In this example, the question is which of 11 crystals of space group R-3 has an elastic constant C11 of 90 GPa, within 10 GPa. We calculate the elastic constant C11 for one candidate at a time, using PET-OMat-S in UPET. Earlier calculations give the volume per atom of each candidate, listed in the table below.

```
candidate   volume per atom (Å³)
NbAl10Mo                    15.8
Al10CoW                     15.1
MgGeO3                      10.1
Zr3Hf3C2N2                  14.7
La2AlNiO6                   11.6
Al10CoMo                    15.1
Ba2TaAsS6                   24.2
Y3Ag4                       23.4
LiAlC2O6                     9.0
NdMo6Te8                    25.4
CdHgC2S6                    21.4
```

Since earlier results for crystals of space group R-3 show that a larger volume per atom mostly comes with a lower elastic constant C11, the volume per atom gives us a hint about where to look.

To start, we calculate NbAl10Mo and obtain 187 GPa.

That is too high, so next is a crystal with a larger volume per atom: Y3Ag4, at 23.4 Å³. It gives 94 GPa.

That value is close enough to the target of 90 GPa, and this crystal is the one the search was after. It took two runs.